Finding the biaxial strain in the (0001) plane at which CsTlPb2F6 (R3) reaches a target band gap

The question is at which biaxial strain in the (0001) plane the band gap of CsTlPb2F6 (R3) reaches 5.34 eV, within 0.01 eV. This can be answered with calculations using PBE0@PBE in GPAW. For the structures themselves, a relaxation with PBE was done first, and these calculations start from it. Only the following settings can be run: -1, -0.5, 0, +0.5 and +1 %.

The first calculation is at 0 % and yields 5.27 eV. This is too low. One run does not show which direction to move in, so the second run is at -1 %, giving 5.19 eV. The linear estimate from the last two runs is about +0.88 %. The nearest setting I can use is +1 %, and it gives 5.35 eV. That falls within the tolerance around the target, which ends the search.